**Finding the biaxial strain in the (11-20) plane that gives La3ScO6 (R-3) the wanted density**

Here we search for the biaxial strain in the (11-20) plane that gives La3ScO6 (R-3) a density of 5.570 g/cm³, within 0.005 g/cm³. Each run is a calculation with PBE in VASP 6.6.1. One practical point before we go on: calculations can be done only at -1.5, -1, -0.5 and 0 %.

The calculation at 0 % comes first and gives 5.542 g/cm³. The value so far is too low. Since stretching a crystal usually lowers its density, the next run uses -1 %, and it gives 5.603 g/cm³. The linear estimate from the last two runs is about -0.46 %. The closest setting we can use is -0.5 %, which gives 5.573 g/cm³. Good, that lies within the tolerance of the target value. The search ends here.